You wanted to know what pressure brings the density of Hf2WSiC4 (P3m1) to 9.46 g/cm³, give or take 0.02 g/cm³. I ran r2SCAN calculations in GPAW to find out. We can run at 0, 2, 4 and 6 GPa, but not at anything in between or beyond those.

I started at 4 GPa, which gave 9.52 g/cm³. Because pressure raises the density, a value that is too high tells you which side of the range to search. I therefore went to 2 GPa and got 9.42 g/cm³. So the search ends without a match. The target, 9.46 g/cm³, falls between the results for the neighbouring settings 2 GPa and 4 GPa, and neither is within the tolerance. The closest result is 9.42 g/cm³, for 2 GPa. On a straight line between the two, the target would be met at about 2.8 GPa.